At which strain along [001] under uniaxial stress does the transverse strain of Eu2TeS (P4/mmm) reach -0.129 %, within 0.020 %? Calculations with MACE-MPA-0 in MACE should answer this. The available settings are -2, -1, +1 and +2 %, and no others.

Run one is at -1 % and yields 0.127 %. We are too high at the moment. Since a crystal that is stretched in one direction usually shrinks across it, +2 % is the sensible next step. It comes out at -0.243 %. Going by a straight line through the last two results, the target should be near +1.1 %. At +1 %, the nearest setting, we get -0.123 %. This meets the target, and we stop.